Screening crystals that contain zirconium for a target effective hole mass

Which of 10 crystals that contain zirconium has an effective hole mass of 0.609 mₑ, within 0.060 mₑ? The candidates were calculated one at a time with PBEsol in GPAW to answer this.

Previous calculations supply the band gap for all candidates, listed in the table that follows.

```
candidate          band gap (eV)
BaZrS3 (Pnma)               0.91
Zr2HfSiC4 (P3m1)            0.60
ZrSi2GeO8 (Pm)              1.29
ZrHf2N4 (spinel)            0.66
Sr2ZrSnO6 (C2/m)            3.97
ZrO2 (rutile)               3.59
ZrSnS4 (Imma)               0.31
ZrHf3O8 (P-1)               3.81
ZrTiGePbO6 (Pmm2)           1.63
ZrHfTeSeS2 (C2)             1.16
```

Among crystals that contain zirconium, a larger band gap has mostly gone along with a larger effective hole mass in earlier results, which served as a guide in this search.

1. The first calculation, for Zr2HfSiC4, gives an effective hole mass of 1.171 mₑ.
2. Since the result lies above the target, the next candidate has a smaller band gap. It is ZrSnS4, at 0.31 eV, and it gives 0.627 mₑ.

That matches 0.609 mₑ within the tolerance, so this crystal is the one being looked for.